The task is to find the strain along [100] under uniaxial stress giving BeO (P4_2/mnm) a band gap of 10.306 eV, to within 0.010 eV. Runs are done with HISS in the unnamed code. All calculations use structures relaxed with r2SCAN. The available settings are limited to 0, +1.5, +3 and +4.5 %.

Starting at +4.5 % gives 10.093 eV. Result of the first run: too low, at the end of the range of settings. The search therefore continues on the one remaining side, with +1.5 %, which gives 10.248 eV. By a straight line through the last two points, the target lies near +0.4 %. At 0 %, the closest available, the result is 10.313 eV. The target, 10.306 eV, is met within tolerance. Search complete.